At which pressure does the density of GaCuO2 (R-3m) reach 6.475 g/cm³, within 0.020 g/cm³? Answered by PET-OMat-S+D3(BJ) calculations in UPET. Choice of setting is restricted to 0, 2.5, 5, 7.5 and 10 GPa.

Start at 0 GPa, giving 6.177 g/cm³.

The value is too low. Since pressure raises the density, the next setting is 2.5 GPa, which gives 6.277 g/cm³.

A straight line through the last two results points to about 7.4 GPa. 7.5 GPa is the nearest setting and gives 6.467 g/cm³.

This is within tolerance, and the search ends after three runs.